### Finding a crystal with a chosen density among crystals that contain molybdenum

Among 9 crystals that contain molybdenum, we want one whose density comes to 6.2 g/cm³, within 0.2 g/cm³. The calculations use PBE in Quantum ESPRESSO, one candidate at a time.

For every candidate, the mean atomic mass is known in advance:

```
candidate   structure  mean atomic mass (u)
MgMoPb2O6        I4/m                    63
Zr4Mo2CN        P-3m1                    73
Hf3Mo2N5         Immm                    80
VMo2Si5Ge        I4mm                    51
TiMo2       CdI2 type                    80
NiAg2PtMo4       Pmm2                   107
Ta2NbMoC4         R3m                    75
NiPtMo2          P2/m                   111
LiMoP2O8       P2_1/c                    24
```

For crystals that contain molybdenum, a higher mean atomic mass mostly goes with a higher density, as earlier results show. That helps us decide which candidate to try.

For NiPtMo2, the first one we try, the density is 12.7 g/cm³. That is too high, so next we try a crystal with a lower mean atomic mass: VMo2Si5Ge, whose mean atomic mass is 51 u. It gives 6.2 g/cm³. We have found our crystal, so the search is finished.